At which shear strain between [11-20] and [1-100] does the mean nearest-neighbour distance of MoS2 (P6_3/mmc) reach 2.3941 Å, within 0.0008 Å? Calculations with PBE+D3(BJ) in GPAW answer this. For this question the available settings are 0, +1.5, +3 and +4.5 %, and the answer must be drawn from among them.

We begin at 0 % and obtain 2.3993 Å. A value that is too high at the very edge of the range leaves only one side to search. Of the settings on that side, +3 % comes next. It gives 2.3881 Å. A straight line through the last two points meets the target at about +1.4 %. The nearest available setting, +1.5 %, yields 2.3937 Å. With this result inside the tolerance, the search is complete. It took three runs.